## Searching crystals of space group P4/nmm for a given net spin moment per atom

Which of 8 crystals of space group P4/nmm has a net spin moment per atom of 0.572 μB, within 0.060 μB? This is answered by calculating the net spin moment per atom of one candidate at a time, with PBEsol+SOC in VASP. All crystal structures in this set come from an earlier relaxation with PBEsol.

The table below lists the density of states near the Fermi level of each candidate, taken from earlier calculations.

```
candidate  DOS within 0.2 eV of the Fermi level (states/eV per atom)
RbMnBi                                                          0.71
RbMnSb                                                          0.72
RbMnP                                                           0.82
CsFeSb                                                          1.19
Gd2BiN                                                          0.22
MnAlGe                                                          0.56
LaMnPO                                                          0.57
CsVSb                                                           1.11
```

Among crystals of space group P4/nmm, earlier results suggest that the net spin moment per atom mostly falls as the density of states near the Fermi level rises. The search uses this to choose the next candidate. Gd2BiN is calculated first, with a result of 3.477 μB. Too high, so the next choice is CsVSb, whose density of states near the Fermi level is higher (1.11 states/eV per atom). The result is 0.000 μB. That is below the target. The next candidate therefore has a lower density of states near the Fermi level: RbMnP, at 0.82 states/eV per atom, which gives 0.542 μB. This is the crystal that was looked for, found after three runs.